Which of the crystals that contain aluminium reaches a chosen formation energy

Among 12 crystals that contain aluminium, we seek a formation energy of -0.516 eV/atom, allowing a deviation of 0.060 eV/atom. Calculations with PBE in GPAW 26.7.0 proceed one candidate at a time.

Previous calculations provide the mean nearest-neighbour distance of all candidates, and the following table summarizes them.

| candidate | structure | mean nearest-neighbour distance (Å) |
|---|---|---|
| AlGa2P3 | P3m1 | 2.39 |
| ScAlSb2 | R3m | 2.73 |
| Al6CoPt | P-6m2 | 2.47 |
| Al2NiAgSn2 | P-6m2 | 2.65 |
| AlFeAs2O6 | R3m | 1.86 |
| Al2GaSbAs2 | I-4m2 | 2.54 |
| Al4NiPt3 | R3 | 2.53 |
| BaZrAl4Ge4 | P2/m | 2.64 |
| Al3Ni2Cu3 | P-6m2 | 2.40 |
| Al2Cd | I4/mmm | 2.89 |
| ScAlN2 | Pna2_1 | 1.95 |
| Al2CoNi | P2_1 | 2.40 |

Among crystals that contain aluminium, a larger mean nearest-neighbour distance mostly goes with a higher formation energy, as earlier results show. The search uses this relation to choose its candidates.

1. The first candidate is ScAlN2, and its formation energy comes out as -1.469 eV/atom.
2. Since the result falls short of the target, the next candidate has a larger mean nearest-neighbour distance. We take Al6CoPt (2.47 Å) and find -0.425 eV/atom.
3. This result is too high, so we turn to a crystal with a smaller mean nearest-neighbour distance: Al3Ni2Cu3, whose mean nearest-neighbour distance is 2.40 Å. It gives -0.274 eV/atom.
4. The result for Al3Ni2Cu3 moves away from the target, against the rule of thumb, so the mean nearest-neighbour distance is not all that counts. We continue the search. Since the result exceeds the target, the next candidate has a smaller mean nearest-neighbour distance. We take AlGa2P3 (2.39 Å) and find -0.486 eV/atom.

This crystal matches the target -0.516 eV/atom and ends the search after four runs.